### Strain along [010] under uniaxial stress and the mean nearest-neighbour distance of TiGa2O5 (C2/c): locating a target value

We want the mean nearest-neighbour distance of TiGa2O5 (C2/c) to be 1.881 Å, within 0.001 Å. The question is which strain along [010] under uniaxial stress gives this. Calculations with GFN1-xTB in tblite answer it. Only the following settings can be computed: -0.8, 0, +0.8 and +1.6 %.

Start with 0 %. The calculation returns 1.886 Å. We have a value that is too high. It is known that stretching a crystal usually moves its atoms apart. This points to -0.8 % as the next setting. That run gives 1.881 Å. This meets the target of 1.881 Å within the tolerance. The search took two runs.